**Adjustment of strain along [0001] under uniaxial stress to reach a target maximum zone-centre phonon frequency without LO shift in Mg2ZnO3 (P-3m1)**

To establish the strain along [0001] under uniaxial stress that gives Mg2ZnO3 (P-3m1) a maximum zone-centre phonon frequency without LO shift of 613 cm⁻¹, within 1 cm⁻¹, a series of PET-OMAD-S calculations is run in UPET 0.3.1. Calculations are available only at -1, 0, +1 and +2 %.

Initially, a run is made at 0 %. It returns 608 cm⁻¹. Since the result falls short of the target and the direction of the dependence is not yet known, a further run follows at +2 %. The result there is 597 cm⁻¹. A linear estimate from the last two runs places the target at about −0.9 %. The run is made at −1 %, the nearest available setting, and gives 613 cm⁻¹. The value is thus close enough to the target of 613 cm⁻¹, and the search concludes.